Target: a volume per atom of 12.282 Å³ for BaCaTi2O6 (Fm-3m), give or take 0.020 Å³. The setting to find is the biaxial strain in the (110) plane. Calculations are done with PBEsol in the unnamed plane-wave code. The available settings are 0, +1, +2 and +3 %. There are no runs at any other setting.

The first run is at 0 % and gives 11.956 Å³.

Current value: too low. The physics says that stretching a crystal usually gives it more volume, so the next setting is +2 %, and it yields 12.284 Å³.

That meets the target of 12.282 Å³ within the tolerance, which ends the search.

For exactly 12.282 Å³, interpolation between runs gives about +1.99 %.